Using Quantum ESPRESSO 7.5 at the LDA level, I search 12 crystals that contain boron for an effective hole mass of 0.78 mₑ, with a tolerance of 0.04 mₑ, calculating one candidate at a time. The geometries come from an earlier relaxation with PBEsol, not from the method used for the properties.

From earlier calculations, I have the following values of band gap for the candidates.

| candidate | structure | band gap (eV) |
|---|---|---|
| B6SbAsP4 | C222 | 0.7 |
| Ga3BP4 | P-43m | 1.1 |
| Al2GaB3N6 | P31m | 3.9 |
| B3AsP2 | I-4m2 | 1.0 |
| YBO3 | cubic perovskite | 3.1 |
| YSc3B4O12 | R32 | 4.5 |
| LiSiBS4 | I-4 | 2.8 |
| Al2InB3N6 | P3m1 | 0.7 |
| B3SbP2 | I-4m2 | 0.4 |
| BP | zinc blende | 1.2 |
| GaBN2 | P3m1 | 3.4 |
| Al2GaBN4 | I-4 | 3.0 |

Among crystals that contain boron, a larger band gap has mostly gone with a larger effective hole mass in earlier results, and I rely on this to choose among the candidates.

B3SbP2 is calculated first and gives 0.26 mₑ. With the result below the target, I move to Ga3BP4, whose band gap of 1.1 eV is larger. The calculation gives 0.32 mₑ. The value lies below the target, so I select LiSiBS4, with a larger band gap of 2.8 eV. I find 0.60 mₑ. From a linear estimate based on the last two results, I expect the target near a band gap of 3.9 eV. The nearest remaining candidate is Al2GaB3N6, at 3.9 eV, which yields 0.85 mₑ. The last two results, joined by a straight line, place the target at a band gap of roughly 3.6 eV. I take GaBN2, whose band gap of 3.4 eV is closest, and obtain 0.73 mₑ. I conclude the search after five runs without finding the wanted crystal. The search rule, together with the computed values, places the required band gap between 3.4 eV and 3.9 eV, and none of the candidates not yet tried lies there. Of all results, the value for GaBN2, 0.73 mₑ, came closest.